Which of 10 crystals of space group Cm has a mean nearest-neighbour distance of 2.52 Å, within 0.04 Å? The candidates were calculated one at a time with PBEsol in VASP 6.6.1 to answer this.

Known values of the mean atomic mass for all candidates are collected in the following table.

```
candidate,mean atomic mass (u)
SiSn2C3,50.3
ZrTi6C2N5,33.7
Si3Sn4Pb,95.8
AlGa3In2As3P3,65.3
GaInBiAs,117.1
La2Ga3In9,108.6
MgGe2PbN4,54.1
Ga7As3P4,59.8
Bi3SbTe3Se3,136.8
Ti3Mo3Si5,52.0
```

The choice of candidates was guided by a trend seen earlier for crystals of space group Cm: where the mean atomic mass is higher, the mean nearest-neighbour distance is mostly larger as well. Starting with Bi3SbTe3Se3, the calculation yields 2.93 Å. The value is too high, which points to a crystal with a lower mean atomic mass, and La2Ga3In9, whose mean atomic mass is 108.6 u, yields 2.81 Å. From a straight line through the last two results, the target should lie at a mean atomic mass of about 40.5 u. Among the remaining crystals, ZrTi6C2N5, at 33.7 u, is closest and gives 2.09 Å. Since the result lies below the target, the next candidate has a higher mean atomic mass. It is AlGa3In2As3P3, at 65.3 u, and it gives 2.42 Å. Being too low, the result leads to Si3Sn4Pb, a candidate with a higher mean atomic mass of 95.8 u. Its calculation gives 2.63 Å. After five runs, the search closes without finding the crystal. The rule that guided it, applied to the values obtained, calls for a mean atomic mass from 65.3 u to 95.8 u, but no remaining candidate has a mean atomic mass in that range. The closest value came from AlGa3In2As3P3, which gave 2.42 Å.